### Strain along a shortest lattice vector under uniaxial stress needed for a given minimum direct gap in InTeI (single layer)

We look for the strain along a shortest lattice vector under uniaxial stress that brings the minimum direct gap of InTeI (single layer) to 2.69 eV, within 0.01 eV, using HSE06@PBE calculations in GPAW. All calculations use structures relaxed earlier with PBE. Only the settings 0, +0.75, +1.5 and +3 % are available for runs.

The first run, at 0 %, gives 2.74 eV.

An extreme setting was tried first, and its value is too high. The search therefore moves to the remaining side, starting with +0.75 %, which yields 2.72 eV.

Drawing a straight line through the last two results puts the target near +1.88 %. The run at +1.5 %, the nearest setting, gives 2.69 eV.

This lies within the tolerance of the target, so no further run is needed. Total: three runs.

The runs above, listed in the order in which they were carried out:

| strain (%) | minimum direct gap (eV) |
|---|---|
| 0 | 2.74 |
| 0.75 | 2.72 |
| 1.5 | 2.69 |